**Screening crystals of space group Cm for a desired formation energy**

This section searches 10 crystals of space group Cm for one whose formation energy equals −1.15 eV/atom, allowing a deviation of 0.05 eV/atom. Each candidate is calculated separately in MACE with MACE-MPA-0.

Previous calculations have established the mean nearest-neighbour distance of each candidate. The table below presents these values.

```
candidate,mean nearest-neighbour distance (Å)
AlIn5As2P4,2.5141
TaNbC2,2.2591
Zn4CdO5,2.0225
Ti5Mo2C3N4,2.1041
LaScTa2Se8,2.5498
LuAlGaInO6,1.9391
GaIn5As6,2.6065
ZrNb2MoN4,2.2176
Al4Ga3InN8,1.9268
NbW2Si5Ge,2.6295
```

In selecting candidates, use is made of the observation, based on earlier results for crystals of space group Cm, that a larger mean nearest-neighbour distance is mostly associated with a higher formation energy.

For NbW2Si5Ge, the first crystal considered, the formation energy comes out as −0.33 eV/atom. This value is too high, so a crystal with a smaller mean nearest-neighbour distance is considered next: TaNbC2, whose mean nearest-neighbour distance is 2.2591 Å. It gives −0.23 eV/atom. This departs from the rule of thumb: the result for TaNbC2 lies further from the target, so factors other than the mean nearest-neighbour distance must also play a part. To lower the result, a candidate with a smaller mean nearest-neighbour distance is selected, namely LuAlGaInO6 (1.9391 Å). It yields −2.57 eV/atom. A straight line through the last two results places the target at a mean nearest-neighbour distance of about 2.1333 Å. Of the remaining candidates, Ti5Mo2C3N4 comes nearest, with 2.1041 Å, and it gives −1.14 eV/atom. As this value is within the tolerance of the target, the search is concluded, and this crystal is the one sought.